Which of 11 crystals that contain titanium has an effective hole mass of 1.30 mₑ, within 0.08 mₑ? I calculate the effective hole mass with mBJ in VASP 6.6.1, one candidate at a time. Before these calculations, I relaxed the crystal structures with a different method, PBEsol. Before starting, I list the band gap of the candidates, which earlier calculations have already provided.

```
candidate      structure  band gap (eV)
MgTiO3               R3c          4.319
Hf2TiPb3O9          P3m1          3.390
Mg2TiSnO6             R3          4.437
Y2HfTiO7            Imma          4.044
HfTiPb2O6           I4/m          2.910
Sr2TiSnS6          P-3m1          0.874
ZrHfTi2O8           Imm2          3.334
TiO2            P4_2/mnm          2.733
SrCaTi2O6           Amm2          3.064
Zr2TiSnPb4O12       I4mm          3.299
TiPbSeO2            P4mm          1.163
```

Earlier results for crystals that contain titanium show that those with a larger band gap mostly have a larger effective hole mass. I use this to choose the next candidate. I begin the search with MgTiO3 and obtain 2.70 mₑ. Too high. The next candidate should have a smaller band gap, so I pick HfTiPb2O6 (2.910 eV), which gives 0.74 mₑ. From a linear estimate through the last two results, I expect the target near a band gap of 3.313 eV. The closest remaining candidate is Zr2TiSnPb4O12, at 3.299 eV. It yields 0.75 mₑ. Since the value is too low, I move to Hf2TiPb3O9, whose band gap is larger at 3.390 eV. The result is 0.75 mₑ. This is too low, so I take a crystal with a larger band gap next: Y2HfTiO7, whose band gap is 4.044 eV. It gives 1.31 mₑ. It matches the target of 1.30 mₑ within the tolerance, so this is the crystal I was looking for.